Using MACE-MPA-0 in MACE, I look for the biaxial strain in the (001) plane at which the density of SiO2 (C2/c) equals 3.00 g/cm³, within 0.01 g/cm³. You can choose among -4.5, -3, -1.5 and 0 %, since these are the settings at which runs can be done.

The first calculation is at 0 %. It gives 2.80 g/cm³. The current result is too low. I use the fact that stretching a crystal usually lowers its density to choose the side, and run -3 %. The result is 2.93 g/cm³. The linear estimate from the last two runs is about -4.6 %. I use -4.5 %, the nearest available setting, which gives 2.99 g/cm³. Close enough: the search finishes here, after three runs in total.